Using SIESTA 5.4.2 with PBE, candidates from 10 films that contain silicon are calculated one by one until the maximum atomic spin moment matches 3.469 μB within 0.100 μB. Structures were not relaxed with the method used here but earlier, with PBEsol. The table below lists the density of states near the Fermi level of every candidate, taken from earlier calculations.

```
candidate,crystal structure,film,DOS within 0.2 eV of the Fermi level (states/eV per atom)
Co2Pd4Si3(010),Amm2,20.6 Å,0.61
FeMoSi2(001),P2_1,14.0 Å,0.84
CoRuSi2(001),P2_1,13.7 Å,0.51
FeCo3Si4(001),–,"9 Å, Fe at the surface",0.74
MnCoSi(001),Pnma,10.2 Å,0.77
CoNiSi2(110),Pmm2,4.3 Å,0.74
YMnSi(100),P4/nmm,9.7 Å,0.81
Mn2SiGe(100),P2_1,13.7 Å,0.64
Fe3Si(110),Fm-3m,7.9 Å,0.85
MnCo2Si(110),Heusler,3.9 Å,0.88
```

Among films that contain silicon, earlier results show that a higher density of states near the Fermi level mostly goes with a larger maximum atomic spin moment. We use this to choose the next candidate.

The search begins with CoNiSi2(110), whose maximum atomic spin moment is 0.000 μB. Too low. A higher density of states near the Fermi level is needed, so MnCo2Si(110) (0.88 states/eV per atom) is next, giving 3.502 μB. The search among the candidates therefore ends with this crystal, whose result lies within the tolerance.